## Crystals that contain phosphorus: selection by effective hole mass

Which of 11 crystals that contain phosphorus has an effective hole mass of 0.327 mₑ, within 0.006 mₑ? To answer this, the effective hole mass is computed with HSE06, using VASP 6.6.1, for one candidate at a time. The following table summarizes the band gap of the candidates, as obtained in earlier calculations.

| candidate | structure | band gap (eV) |
|---|---|---|
| MgSnSbP | I2_12_12_1 | 1.1 |
| In6SbAsP4 | C222 | 0.8 |
| BP | wurtzite | 1.7 |
| CdSiP2 | I-42d | 2.0 |
| Al3InP4 | Amm2 | 2.1 |
| Al3As2P | I-4m2 | 2.1 |
| CdP2 | Pna2_1 | 2.1 |
| ZnSiSbP | I2_12_12_1 | 1.1 |
| MgZn2P2 | P-3m1 | 1.2 |
| Zn2SiSnP4 | I-4 | 2.1 |
| Al3GaSb3P | R3m | 1.0 |

In earlier results for crystals that contain phosphorus, those with a larger band gap mostly had a larger effective hole mass. The search relies on this trend when choosing candidates.

1. The calculation for CdSiP2, the first candidate, gives 0.302 mₑ.
2. The result lies below the target, so the search turns to Al3InP4, whose band gap of 2.1 eV is larger. Its calculated value is 0.328 mₑ.

This crystal meets the target of 0.327 mₑ within the tolerance, and the search ends after two runs.